This section determines, by calculation with PBE in VASP, the biaxial strain in the (001) plane that gives K2ReBr6 (Fm-3m) a mean nearest-neighbour distance of 2.8064 Å to within 0.0001 Å. At settings other than -1.2, 0, +1.2 and +2.4 %, no runs could be done.

The search begins at 0 %, where the result is 2.8061 Å. The current result is too low, and stretching a crystal usually moves its atoms apart. This fixes the side on which the next setting is chosen. At +2.4 % the calculation gives 2.8071 Å. A linear estimate from the last two results places the target near +0.7 %. The run is made at +1.2 %, the closest available setting, and yields 2.8066 Å. The search ends without a setting that satisfies the tolerance. The results for 0 % and +1.2 %, which are neighbours in the available range, enclose the target of 2.8064 Å. The closer one belongs to +1.2 % and equals 2.8066 Å. The linear estimate for the target is +0.7 %.